### Looking through crystals of space group P-3m1 for the right effective electron mass

In this example we search 10 crystals of space group P-3m1 for one with an effective electron mass of 0.14 mₑ, within 0.02 mₑ. Each candidate's effective electron mass is calculated in turn with PBE in GPAW. Earlier calculations give the band gap for every candidate, as shown here.

```
candidate	band gap (eV)
K2PtC2	0.97
CsInI2	2.33
InTl2AuCl6	2.08
Ba2SrO3	2.47
KAgBr2	2.22
BaLi2S2	2.76
Cs2RbSn3Br9	0.62
Lu2GaInO6	1.05
Zr2HfO6	3.39
CsLi3S2	2.68
```

We can use earlier results for crystals of space group P-3m1 here: those with a larger band gap mostly have a larger effective electron mass, so this guides the choice.

1. Our first calculation is for Lu2GaInO6, and it gives 0.22 mₑ.
2. Since the value is too high, we look for a smaller band gap. Cs2RbSn3Br9 has 0.62 eV, and its result is 0.13 mₑ.

The result is near enough to 0.14 mₑ, and this crystal is the one we wanted.